### Search for a target density in a set of crystals that contain palladium

This brief records a search among 12 crystals that contain palladium for a density of 11.60 g/cm³ (tolerance 0.30 g/cm³). Each candidate is calculated in turn with GPAW 26.7.0 at the PBE level. Each candidate is listed below together with its known mean atomic mass.

```
candidate,structure,mean atomic mass (u)
PdPtPbSb,P3m1,158
CoPd3Si2Ge2,Pm,72
Co2Pd2Te2SeS,P3m1,87
MnPdGe,P-62m,78
CoPdSi,half-Heusler,64
PdF2,rutile,48
Rb2PdCl4,P4/mmm,60
Fe2PdRh,P4/mmm,80
AuPdSn2,P-3m1,135
TiPd,R-3m,77
Ni3Pd,Fm-3m,71
Au3Pd3Sn2,R3m,143
```

In earlier results for crystals that contain palladium, the mean atomic mass and the density mostly rise together, so that a higher mean atomic mass tends to accompany a higher density. This informs the choice of candidate. The first candidate is PdF2, with a density of 5.61 g/cm³. Since the value falls short of the target, the next candidate has a higher mean atomic mass. This is Au3Pd3Sn2 (143 u), which yields 13.15 g/cm³. The straight line through the two most recent results reaches the target near a mean atomic mass of 123 u. AuPdSn2, with 135 u, is the closest candidate left. Its result is 10.21 g/cm³. Result: no crystal found. Judging by the results so far and the rule that guided the search, the mean atomic mass of the sought crystal is expected to lie between 135 u and 143 u. No untried candidate lies in this interval. The closest result was 10.21 g/cm³, for AuPdSn2.